**Searching crystals of space group R3m for a given minimum optical phonon frequency**

The search covers 13 crystals of space group R3m and seeks a minimum optical phonon frequency of 67.6 cm⁻¹, within 4.0 cm⁻¹. Each step is one PET-OMat-S calculation in UPET.

Each candidate's bulk modulus, as found in earlier calculations, is given in the table.

```
candidate    bulk modulus (GPa)
Al2In5As3P4               58.42
Al2In3AsP4                63.96
TaNb3Co8                 206.67
Zn2Ga2C3                 122.75
TiAl2Co                  104.53
Ti2Si3C5                 179.96
Zr2Ti2VN5                248.61
ZrHfWMo3                 193.63
YScAl2N4                 195.34
CrInFeO4                 143.66
Al2In3As3P2               58.48
LiAlTe2                   25.93
Al4InAs2P3                70.51
```

In earlier results for crystals of space group R3m, bulk moduli and minimum optical phonon frequencies mostly rise together. A higher bulk modulus thus suggests a higher minimum optical phonon frequency.

Starting with CrInFeO4, the calculation gives 84.8 cm⁻¹.

The value exceeds the target, so the choice moves to a lower bulk modulus. TiAl2Co (104.53 GPa) gives 70.0 cm⁻¹.

This matches the target of 67.6 cm⁻¹, so this crystal is the one sought. The search ends after two runs.